Among 10 crystals that contain oxygen, a crystal with a band gap of 5.7 eV, within 0.1 eV, was sought. Candidates were calculated one after another using r2SCAN in the unnamed code. The following values of mean nearest-neighbour distance, one per candidate, came from earlier calculations.

```
candidate   structure  mean nearest-neighbour distance (Å)
ThTi2O6          C2/m                               1.9372
Mg2AlGa3O8         Cm                               1.9079
ThZrTiO6           Cm                               1.9986
Mg2Al3GaO8         Cm                               1.8694
Ga2O3            C2/m                               1.8621
La2ScInO6      P2_1/c                               2.1739
Si2N2O         Cmc2_1                               1.6631
Hf3SnO8          Cmmm                               2.1861
LuBO3            R-3c                               1.5492
TiSn3O8          Immm                               2.0025
```

In earlier results for crystals that contain oxygen, a smaller band gap was mostly found where the mean nearest-neighbour distance was larger. This trend guided the search.

1. The first calculation, for La2ScInO6, gave 4.3 eV.
2. The value was too low. The search moved to a smaller mean nearest-neighbour distance with ThTi2O6 (1.9372 Å), which gave 3.4 eV.
3. Against the rule of thumb, the value for ThTi2O6 lay further from the target, so mean nearest-neighbour distance was not all that counted. More candidates followed. To bring the value up toward the target, LuBO3 was taken next for its smaller mean nearest-neighbour distance of 1.5492 Å. The result was 5.7 eV.

The tolerance was met with this crystal, and the search ended.